### Finding the right thickness of a film with (110) faces for a target minimum direct gap in Cs2PbCl6 (Fm-3m)

My question here is simple: what thickness of a film with (110) faces brings the minimum direct gap of Cs2PbCl6 (Fm-3m) to 1.755 eV, give or take 0.020 eV? To find out, I ran PBE calculations in VASP 6.6.1. The settings available to me were limited to 3.8, 7.7, 11.5 and 15.3 Å.

At 7.7 Å, the result is 1.590 eV. Too low, but a single run does not show which way the value moves. A second run at 3.8 Å gives 1.743 eV. That result lies within the tolerance, so two runs were all it took.